Aim: find among 12 crystals that contain palladium one whose transverse speed of sound is 1.2 km/s, within 0.1 km/s. Candidates are run one by one with PET-OMat-S in UPET 0.3.1. For each candidate, the mean nearest-neighbour distance from previous calculations is listed below.

```
candidate       structure  mean nearest-neighbour distance (Å)
HfFePdSi2           I-4m2                                 2.45
Fe2CoPd              Pmmm                                 2.53
ZrPd5               F-43m                                 2.75
Ni3Pd              P4/mmm                                 2.50
Au3Pd          Cu3Au type                                 2.90
PdIrSi2            P4/mmm                                 2.63
MnNi4PdPt2           Pmm2                                 2.59
Ni2PdRu2Si10          R3m                                 2.39
CoNi6PdSi4Ge4          Cm                                 2.34
NaPdSi2              Cmcm                                 2.57
NiPd2Rh              Pmm2                                 2.63
FePdSiGe             P2_1                                 2.37
```

The choice is steered by earlier results for crystals that contain palladium, in which mean nearest-neighbour distance and transverse speed of sound mostly move in opposite directions, a larger mean nearest-neighbour distance going with a lower transverse speed of sound.

The calculation for NaPdSi2, the first candidate, gives 2.0 km/s.

Above target, hence a candidate with a larger mean nearest-neighbour distance: ZrPd5, with 2.75 Å, giving 2.4 km/s.

The result for ZrPd5 moved away from the target, against the rule of thumb, so mean nearest-neighbour distance is not all that counts. The search goes on. Since that is too high, Au3Pd is run next for its larger mean nearest-neighbour distance (2.90 Å). It gives 1.2 km/s.

That is the one. Three runs in all.